## Looking for a target bulk modulus among crystals that contain gallium

The goal: among 9 crystals that contain gallium, find a bulk modulus of 55.78 GPa. Within 6.00 GPa is fine. The bulk modulus comes from MACE-MPA-0, run in MACE 0.3.16, candidate by candidate. First, the volume per atom of each candidate. These come from earlier calculations.

| candidate | structure | volume per atom (Å³) |
|---|---|---|
| Ga3SbAsP | P3m1 | 24.6 |
| AlGaBN3 | C222_1 | 9.1 |
| Sr2NbGaO6 | P4/mmm | 13.0 |
| Al4GaIn2As6P | Cm | 24.6 |
| CsGaCl3 | cubic perovskite | 28.6 |
| AlGa2InSb3P | Pm | 28.9 |
| GaIn2Sb3 | P3m1 | 34.0 |
| Al3Ga4As7 | Cm | 23.5 |
| Sc5GaN6 | C2/m | 11.2 |

For crystals that contain gallium, a larger volume per atom mostly goes with a lower bulk modulus. That is what earlier results show. So it guides our choice. For Al3Ga4As7, the bulk modulus is 72.86 GPa. That's our starting point. The value is too high, so we move to a larger volume per atom. We take Ga3SbAsP (24.6 Å³) and get 58.81 GPa. That matches 55.78 GPa. This is the one. It took two runs.